Among 11 crystals of space group P-3m1, one with a bulk modulus of 172.3 GPa, within 8.0 GPa, was sought. Candidates were calculated one after another with MACE-MPA-0 in MACE.

The table below records the mean nearest-neighbour distance of each candidate, taken from earlier calculations.

```
candidate,mean nearest-neighbour distance (Å)
WMoB4,1.944
CoNiTe4,2.578
GdScO3,2.232
YInCu2O4,1.953
Hf3Nb2SiN6,2.168
MnFe2Ni9,2.498
Re2WO9,1.896
Nb3CS2,2.402
GaIn2Sb3,2.966
LuInCu2O4,1.946
Nb6CN2,2.181
```

The choice of candidates followed a trend seen in earlier results for crystals of space group P-3m1: where the mean nearest-neighbour distance was larger, the bulk modulus was mostly lower.

The search began with GaIn2Sb3, which gave 47.0 GPa. Below target, so the search moved to a smaller mean nearest-neighbour distance: Nb3CS2 (2.402 Å) gave 167.2 GPa. The match was found here, after two runs.